This section describes a search among 10 crystals of space group I4_1/a for one whose band gap equals 1.13 eV, within 0.10 eV. Each candidate is calculated individually with LDA in VASP.

The table below lists the previously calculated formation energy for each of the candidates.

```
candidate	formation energy (eV/atom)
HfTiO4	-3.7246
CdCu2O4	-0.9912
CaWO4	-2.9855
SrAu2O4	-1.4544
ZrHfO4	-3.9293
SrAu2S4	-0.7875
SrAu2Se4	-0.6202
CaMoO4	-2.9118
SiGeS4	-0.5402
AgTcO4	-1.3801
```

Previous calculations on crystals of space group I4_1/a show a tendency for the band gap to be smaller when the formation energy is higher. This tendency informs the choice of the next candidate. Starting with CaWO4, the result obtained is 3.93 eV. This is too high, so a crystal with a higher formation energy is chosen next: SiGeS4, with a formation energy of -0.5402 eV/atom. It gives 0.95 eV. The straight line through the two latest results reaches the target at a formation energy near -0.6879 eV/atom. SrAu2Se4, whose formation energy of -0.6202 eV/atom is the closest among those left, gives 0.33 eV. For SrAu2Se4, the value departs from the target rather than approaching it. This indicates that other factors besides the formation energy play a role. The search goes on. Since the result falls short of the target, the next candidate should have a lower formation energy. AgTcO4, at -1.3801 eV/atom, is selected and yields 1.08 eV. The value agrees with the target of 1.13 eV within the tolerance, so this crystal is the one being looked for.